Tuning the density of HfTaSe4 (C2/m) by biaxial strain in the (001) plane

The task is to find the biaxial strain in the (001) plane at which HfTaSe4 (C2/m) has a density of 8.35 g/cm³, to within 0.02 g/cm³. The calculations use PBE+D3(BJ) in VASP 6.6.1. The choice of settings is limited to -3, -2, -1 and 0 %.

The first run, at -2 %, gives 8.59 g/cm³. It is known that stretching a crystal usually lowers its density. The value so far is too high, so the next run uses 0 %, with a result of 8.34 g/cm³. This falls within the tolerance. The search is complete after two runs. The exact value 8.35 g/cm³ would lie at about -0.08 %, interpolating between the runs.